### Search of crystals of space group P6_3/mmc for a specified value of longitudinal speed of sound

Among 10 crystals of space group P6_3/mmc, which one has a longitudinal speed of sound of 4.9 km/s, to within 0.1 km/s? Candidates are calculated one after the other with SevenNet-l3i5 in SevenNet. For all candidates, the mean nearest-neighbour distance has already been calculated. The values are collected below.

| candidate | mean nearest-neighbour distance (Å) |
|---|---|
| Ti3GaN2 | 2.204 |
| Ti3AlN2 | 2.212 |
| LaRu3SiGe | 2.620 |
| GaRu3 | 2.660 |
| Zn2AlInO5 | 1.973 |
| NiPtSi | 2.403 |
| ScZn4InO7 | 2.010 |
| BaNbO3 | 2.265 |
| Ti3InN2 | 2.245 |
| Li3Ag | 2.838 |

For crystals of space group P6_3/mmc, previous results indicate that the longitudinal speed of sound is mostly lower where the mean nearest-neighbour distance is larger. The next candidate is chosen on this basis.

1. Ti3InN2 is taken as the first candidate. The calculated longitudinal speed of sound is 6.8 km/s.
2. Being above the target, this result points to a crystal with a larger mean nearest-neighbour distance. LaRu3SiGe, whose mean nearest-neighbour distance is 2.620 Å, gives 5.4 km/s.
3. From the last two results, a linear estimate indicates a mean nearest-neighbour distance of approximately 2.754 Å. The next candidate is therefore Li3Ag (2.838 Å), with the result 3.4 km/s.
4. Fitting a straight line to the last two points gives a mean nearest-neighbour distance of roughly 2.675 Å for the target. Among the candidates left, GaRu3, with 2.660 Å, is closest. Its result is 4.9 km/s.

The value agrees with the target of 4.9 km/s within the tolerance, so this crystal is the one being looked for.